This section reports on a search for the biaxial strain in the (0001) plane at which WMoN2 (P-6m2) attains a mean nearest-neighbour distance of 2.1720 Å, with a tolerance of 0.0006 Å. All runs use PET-OMat-S in UPET. The runs are restricted to -1, 0, +1 and +2 %, and no other settings are available.

The initial run was made at 0 % and produced 2.1739 Å. It is established that stretching a crystal usually moves its atoms apart. Given that the value so far is too high, the next setting to examine is -1 %, and its result is 2.1708 Å. Although the target of 2.1720 Å lies between the results of the neighbouring settings -1 % and 0 %, neither result is within the tolerance, and the search concludes here. The closest is -1 %, with 2.1708 Å. A linear estimate between the two results puts the target near -0.6 %.